**Search among crystals that contain sulfur for a target band gap**

Among 9 crystals that contain sulfur, the search looks for a band gap of 1.527 eV, allowing 0.060 eV. Each candidate is calculated separately with r2SCAN+D4 in VASP. The structures used here come from a prior relaxation with r2SCAN+D3(BJ).

Candidates, with their mean atomic mass as already known:

\begin{tabular}{lr}
\hline
candidate & mean atomic mass (u) \\
\hline
Ga4In4Se7S (P3m1) & 82.69 \\
Sb4Te3Se2S (Cm) & 105.98 \\
AsS (P2\_1/c) & 53.49 \\
Hg4Se3S (Pm) & 133.92 \\
Ga4Au4Se7S (P3m1) & 103.23 \\
Bi5SbTe4S5 (Cm) & 122.49 \\
Bi4Te3S3 (C2/m) & 131.49 \\
In4Se3S (P1) & 91.03 \\
In4Se3S3 (P2/m) & 79.24 \\
\hline
\end{tabular}

Earlier results for crystals that contain sulfur show that those with a higher mean atomic mass mostly have a smaller band gap. This guides the choice of candidates.

1. First, Ga4Au4Se7S is calculated. Result: 0.000 eV.
2. Below target, so the next candidate is In4Se3S3, with a lower mean atomic mass of 79.24 u. It gives 0.507 eV.
3. Too low. A crystal with a lower mean atomic mass is chosen, AsS (53.49 u), and gives 1.787 eV.

Outcome: no crystal found. Taken together, the results and the search rule put the expected mean atomic mass between 53.49 u and 79.24 u. None of the candidates not yet computed falls in this interval. Closest value obtained: 1.787 eV, for AsS.